Searching crystals of space group I4/mmm for a crystal with a wanted density

This search covers 17 crystals of space group I4/mmm and targets a density of 6.098 g/cm³ within 0.500 g/cm³. The density is calculated for each candidate in turn, with PET-OMAD-S in UPET.

We list the known mean atomic mass for each candidate here.

```
candidate  mean atomic mass (u)
Pt2Ge                     154.3
Cs2Mg5Sn3                  74.3
Ba2CaN2                    68.6
MgN2                       17.4
HfNb4N5                    62.0
CaCu2Si2                   44.7
CaAl2                      31.3
CaRu2Ge2                   77.5
TlPd3                     130.9
Al7Ni                      30.9
Zr2Hf2CN3                  74.2
CaFe2As2                   60.3
Mg2CdO3                    34.8
BeAu2                     134.3
Ti2VCN2                    31.1
TaNb2N3                    68.1
Y2Sc2AlN5                  36.5
```

We are guided by a trend from earlier results for crystals of space group I4/mmm: a higher mean atomic mass mostly comes with a higher density. We start with Mg2CdO3, which gives 5.325 g/cm³. The result is below the target. Next is Y2Sc2AlN5, with a higher mean atomic mass of 36.5 u, giving 5.006 g/cm³. For Y2Sc2AlN5, the value went the wrong way despite its mean atomic mass, which shows that other factors matter too. The search goes on. Since the value falls short, we try CaCu2Si2, whose mean atomic mass is higher at 44.7 u. It gives 4.722 g/cm³. Against expectation, CaCu2Si2 moved the result away from the target. The mean atomic mass is clearly only part of the picture, and we continue. Since the value falls short, we try CaFe2As2, whose mean atomic mass is higher at 60.3 u. It gives 6.337 g/cm³. CaFe2As2 meets the target with 6.337 g/cm³, after four runs.